The aim is to find, among 10 crystals of space group P4/mmm that contain gallium, one with a Young's modulus of 165 GPa, within 5 GPa. Candidates are calculated one by one with PET-OMat-S in UPET. From earlier calculations, the mean nearest-neighbour distance values are as follows.

```
candidate	mean nearest-neighbour distance (Å)
Sc2Ga8Cu	2.716
BaGa4Au3	2.775
LaGa5Pt	2.770
Mn2GaRh	2.641
MnGa2	2.515
Ca4Mn2Ga2O11	2.043
Y6AlGaC2	2.635
GaFe6Pt	2.571
BaGa4Ag3	2.820
BaGa4Cu3	2.665
```

The choice follows a trend seen in earlier results for crystals of space group P4/mmm that contain gallium: where the mean nearest-neighbour distance is larger, the Young's modulus is mostly lower.

The search starts with Sc2Ga8Cu, which gives 81 GPa.

This is too low, so the next candidate has a smaller mean nearest-neighbour distance: MnGa2, with 2.515 Å. It gives 167 GPa.

This is the crystal sought, and the search ends.